**Looking for a crystal with a chosen band gap among crystals of space group I-42m**

Among 13 crystals of space group I-42m, I searched for the one whose band gap is 0.88 eV, with a tolerance of 0.20 eV. I calculated the band gap for each candidate in turn using r2SCAN in the unnamed code. Before these calculations, I had relaxed the crystal structures with PBEsol.

I started from the known mean atomic mass of the candidates, listed below.

```
candidate   mean atomic mass (u)
Zr3TiO8                     37.5
ZnAu2SnTe4                 136.1
ZnGa2S4                     47.6
Li3PS4                      22.5
MnCu2SnS4                   53.6
SrZr2PbO6                   57.3
ZnAu2SnSe4                 111.7
SrCaZr2O6                   40.6
TiSn3O8                     44.3
SrCaTa2O6                   58.6
TiCdCu2S4                   52.0
MgCu2SnSe4                  73.2
CdCu2SnSe4                  84.3
```

I chose the next candidate based on earlier results for crystals of space group I-42m, where a higher mean atomic mass usually comes with a smaller band gap.

For MgCu2SnSe4, the first candidate, I got a band gap of 0.23 eV.

Since the result was below the target, I moved to a lower mean atomic mass and tried SrCaTa2O6 (58.6 u), which gave 0.00 eV.

With SrCaTa2O6, the search moved away from the target instead of closer, so the mean atomic mass is not all that counts. I still went on with the search. To bring the result up, I went to TiSn3O8, which has a lower mean atomic mass (44.3 u). Its result was 2.51 eV.

From a linear estimate based on the last two results, the target should lie near a mean atomic mass of 53.6 u. The closest remaining candidate was MnCu2SnS4, at 53.6 u, which gave 0.00 eV.

I drew a straight line through my last two results, which reaches the target at a mean atomic mass of roughly 50.3 u. I therefore chose TiCdCu2S4, whose mean atomic mass is 52.0 u, and got 0.89 eV.

That meets the target of 0.88 eV within the tolerance, so this is the crystal I wanted, found after five runs.